Screening of crystals that contain titanium for a target density

Among 12 crystals that contain titanium, the one with a density of 10.29 g/cm³, within 0.20 g/cm³, is sought. The density is calculated for one candidate at a time with LDA in SIESTA.

For all candidates, the mean atomic mass is available beforehand. The values are listed below.

| candidate | structure | mean atomic mass (u) |
|---|---|---|
| Ti3Al2W3C4 | P3m1 | 66.43 |
| ZrTiNi2Si4 | Pm | 46.10 |
| Ti2CuIr | P2_1/m | 87.88 |
| ZrTiO4 | Cm | 33.85 |
| Ti8CN3 | C222 | 36.41 |
| Zr3TiN2 | Imma | 58.26 |
| TiBPN | P-6m2 | 25.91 |
| TiSn3O6 | P4/mmm | 50.00 |
| SrCaTi2O6 | Amm2 | 31.94 |
| Ti4CN3 | C2/m | 30.69 |
| TiBiO3 | cubic perovskite | 60.97 |
| TiSnSe4 | Cmmm | 80.41 |

For crystals that contain titanium, a higher mean atomic mass has been found in earlier results to go mostly with a higher density, and the selection was guided accordingly.

1. For TiBPN, the first candidate, the density is calculated to be 3.69 g/cm³.
2. With the result below the target, Ti2CuIr is selected next for its higher mean atomic mass of 87.88 u. This yields 10.39 g/cm³.

This is within the tolerance of the target, 10.29 g/cm³, and this crystal is therefore identified as the one sought. The search ended after two runs.